Locating the strain along [110] under uniaxial stress that sets the volume per atom of CuPd (CsCl type)

Calculations with MACE-MPA-0 in MACE were used to find the strain along [110] under uniaxial stress at which CuPd (CsCl type) has a volume per atom of 13.776 Å³, within 0.006 Å³. Only the settings -2, -1, 0, +1 and +2 % can be computed.

At 0 %, the first calculation gave 13.813 Å³.

So far the result is too high. It is known that stretching a crystal usually gives it more volume. The search therefore moves to −2 %. There the value is 13.772 Å³. This lies within the tolerance of the target value. No further runs are needed.